On the biaxial strain in the (0001) plane required for a given band gap of ZnPbNCl (P3m1)

This problem asks for the biaxial strain in the (0001) plane that brings the band gap of ZnPbNCl (P3m1) to 1.259 eV, within 0.010 eV. Each run is a rev-vdW-DF2 calculation in VASP. The settings for which runs can be made are limited to -3, -1.5, 0, +1.5 and +3 %. Values between or beyond these cannot be calculated.

Starting at +1.5 %, the calculation gives 1.299 eV. The result lies above the target, and one run alone does not indicate the direction of change. A second run at +3 % gives 1.254 eV. With 1.254 eV at +3 %, the target of 1.259 eV is met. In total, two runs were needed.